For ScTi4TaGa8 (C2/m), the strain along [001] under uniaxial stress is varied until the volume per atom comes to 16.410 Å³, within 0.010 Å³. The calculations use PBE in VASP. Calculations are limited to -3, -2, -1 and 0 %.

A first calculation at 0 % yields 16.568 Å³.

The result so far is too high, and stretching a crystal usually gives it more volume. This points to -2 %. Result: 16.417 Å³.

This matches the target within tolerance. Two runs in total.